**Selecting from crystals of space group Fm-3m by minimum direct gap**

Target: a minimum direct gap of 4.17 eV, tolerance 0.30 eV, among 15 crystals of space group Fm-3m. The calculations use HSE06 in VASP and treat one candidate at a time. These calculations use structures relaxed earlier with r2SCAN.

The table gives the known mean atomic mass of each candidate.

<table>
<tr><th>candidate</th><th>mean atomic mass (u)</th></tr>
<tr><td>LaCl3</td><td>61</td></tr>
<tr><td>Ba2TaAsO6</td><td>63</td></tr>
<tr><td>Ba2LaTaO6</td><td>69</td></tr>
<tr><td>Tl2SnI6</td><td>143</td></tr>
<tr><td>Rb2NbSbO6</td><td>48</td></tr>
<tr><td>K2NaRhF6</td><td>32</td></tr>
<tr><td>ZrTiSn2O6</td><td>47</td></tr>
<tr><td>Sr2NbAlO6</td><td>39</td></tr>
<tr><td>Cs2TiCl6</td><td>58</td></tr>
<tr><td>SbF3</td><td>45</td></tr>
<tr><td>NaTl2RhF6</td><td>65</td></tr>
<tr><td>Na3GaF6</td><td>25</td></tr>
<tr><td>Rb2SnF6</td><td>45</td></tr>
<tr><td>NaLaHf2O6</td><td>61</td></tr>
<tr><td>Cs2InAgBr6</td><td>97</td></tr>
</table>

For crystals of space group Fm-3m, earlier results link a higher mean atomic mass to a smaller minimum direct gap in most cases. The search uses this to pick candidates.

The first calculation treats Na3GaF6 and yields 7.85 eV. The value is too high. Next comes NaTl2RhF6, with a higher mean atomic mass of 65 u, and it gives 3.98 eV. This crystal meets the target of 4.17 eV. The search ends after two runs.